Using SevenNet-0 in SevenNet, the mean nearest-neighbour distance is calculated for candidates from 14 crystals that contain tin in turn until one lies within 0.0300 Å of 2.6117 Å. Known values of mean atomic mass for all candidates are listed here.

```
candidate              mean atomic mass (u)
Ge3Sn2Pb3 (Pm)                          135
Zr2HfSnO8 (P-42m)                        51
Zn2CdSnO4 (Pm)                           53
GaCuSn2O6 (R3)                           47
ZrTiSiSnO8 (I-4m2)                       34
Cu2AgSn (P2_1/m)                         88
AlCu6Sn (Pmm2)                           66
Si4Sn3C (Pm)                             60
MnPtSn (half-Heusler)                   123
Si5Ge3Sn2 (Cm)                           60
CdSnS2 (P4/mmm)                          74
SnO2 (C2/c)                              50
YSn2 (Cmce)                             109
Si3Sn (R-3m)                             51
```

Earlier results for crystals that contain tin show that those with a higher mean atomic mass mostly have a larger mean nearest-neighbour distance. This guides the choice of the next candidate.

1. The search starts with YSn2, which gives 3.0925 Å.
2. Above target. Next is AlCu6Sn, chosen for its lower mean atomic mass (66 u), with the result 2.5967 Å.

The result matches the target of 2.6117 Å within the tolerance, so this crystal is the one sought.